Here is a search problem. For K2SrNiN6O12 (Fm-3), at which pressure does the mean nearest-neighbour distance come to 1.5206 Å within 0.0008 Å? The runs use r2SCAN in VASP. Only the settings 0, 1.5, 3 and 4.5 GPa are open to us, so we work with these.

The first run, at 1.5 GPa, gives 1.5137 Å.

The value so far is too low. Since pressure usually brings the atoms closer together, the next setting should be 0 GPa. It gives 1.5202 Å.

This is within the tolerance, so the search ends here.